The thickness of a film with (11-20) faces at which LiGaTe2 (R3m) reaches a given ionisation energy

Task: find the thickness of a film with (11-20) faces at which LiGaTe2 (R3m) has an ionisation energy of 4.76 eV, within 0.02 eV. The runs use PBE in CP2K. The choice of setting is limited to 6.6, 11, 15.4 and 19.8 Å.

First run: 15.4 Å. Result: 4.64 eV.

This is below the target. With only one run, the direction is unclear. So we also run at 11 Å. The result is 4.77 eV.

The value lies within the tolerance, so we stop.